I want to find the strain along [001] under uniaxial stress at which the volume per atom of BaZrO3 (cubic perovskite) reaches 14.847 Å³, within 0.010 Å³, using rigid-ion Morse calculations in LAMMPS. My runs have to be done at one of 0, +0.75, +1.5 and +2.25 %.

Starting at 0 %, I get 14.778 Å³. The current value is too low, and stretching a crystal usually gives it more volume. That points me to +0.75 %, which came out at 14.849 Å³. That matches 14.847 Å³ within tolerance. Done.